We seek, among 15 crystals that contain nitrogen, a crystal whose minimum direct gap equals 1.7 eV to within 0.1 eV. Each candidate is computed in turn with LDA in CP2K. Crystal structures were relaxed beforehand with r2SCAN.

The mean atomic mass of each candidate is already known and listed below.

| candidate | structure | mean atomic mass (u) |
|---|---|---|
| Sc5InN6 | P-6m2 | 35 |
| Al2GaInN4 | P-6m2 | 37 |
| ZrSi4GeN8 | I-4 | 28 |
| YInAsN | P3m1 | 73 |
| Mg3Zn3Al4N8 | C2 | 27 |
| Sc3Al3In2N8 | Cm | 35 |
| YScGaN3 | Imm2 | 41 |
| Sc2BN3 | P6_3mc | 24 |
| Si3Ge2SnN8 | Pm | 33 |
| Al6As3P2N | P3m1 | 39 |
| Ga3In2N5 | R3m | 51 |
| YSc2Al2N5 | C2/m | 30 |
| ScGaN2 | Cm | 36 |
| Y3ScIn2N6 | Pmmm | 52 |
| Ga3AlN4 | Cm | 37 |

Guided by earlier results for crystals that contain nitrogen, in which a higher mean atomic mass mostly accompanies a smaller minimum direct gap, the search picks candidates accordingly.

First in line is ZrSi4GeN8, with a minimum direct gap of 2.5 eV. A higher mean atomic mass is needed, and Al2GaInN4 (37 u) is calculated next, returning 1.7 eV. The result matches the target of 1.7 eV, so this crystal is the one sought.